Calculations with Stillinger-Weber, carried out in LAMMPS 22 Jul 2025, are used to find the strain along [0001] under uniaxial stress at which Zn4TeSeS2 (P3m1) has a mean nearest-neighbour distance of 2.4054 Å, to within 0.0010 Å. At settings other than -2, -1, 0, +1 and +2 %, no runs could be done.

The first run, at 0 %, gives 2.4171 Å. It is known that stretching a crystal usually moves its atoms apart. With the current value too high, the search therefore moves to −1 %, where the result is 2.4110 Å. By a linear estimate based on the last two runs, the target lies at about −1.9 %. The next run is therefore at −2 %, with the result 2.4052 Å. With this value the tolerance is met, and the search is complete.